**The net spin moment per atom of crystals of space group P4/mmm that contain molybdenum: a targeted search**

This page records a search among 8 crystals of space group P4/mmm that contain molybdenum for a net spin moment per atom of 0.48 μB (tolerance 0.01 μB). Each candidate was calculated individually with PBE as implemented in GPAW 26.7.0.

Earlier calculations provide the volume per atom for every candidate, as given in the following table.

```
candidate  volume per atom (Å³)
NbCo6Mo                  11.793
HfMoSe4                  22.162
VMoN2                     9.584
MnNi2Mo                  12.613
AlCo6Mo                  11.339
TaCo6Mo                  11.815
TiFe2Mo                  13.302
Co6WMo                   11.615
```

Among crystals of space group P4/mmm that contain molybdenum, a larger volume per atom has in earlier results mostly gone together with a larger net spin moment per atom, and the search makes use of this.

The first candidate is Co6WMo, whose net spin moment per atom comes out as 0.19 μB. The next candidate is TiFe2Mo, selected for its larger volume per atom of 13.302 Å³, since the previous value was too low. Its result is 0.48 μB. This crystal meets the target within the tolerance and is the one sought.